This search looks for the strain along [001] under uniaxial stress at which the band gap of BaSrTiSnO6 (Pmmm) equals 2.576 eV, to within 0.004 eV. All runs are done with PBEsol in VASP. The available settings are 0, +0.5, +1 and +1.5 %, and no others can be run.

The search starts at 0 %. The result is 2.633 eV. The result of the first run, taken at an end of the available settings, is too high. This leaves the settings on one side only. With +0.5 %, the calculation gives 2.606 eV.

By a linear estimate from the last two runs, the target lies at about +1.06 %. The next run uses the nearest setting, +1 %, and gives 2.577 eV. This is within the tolerance. The search is complete.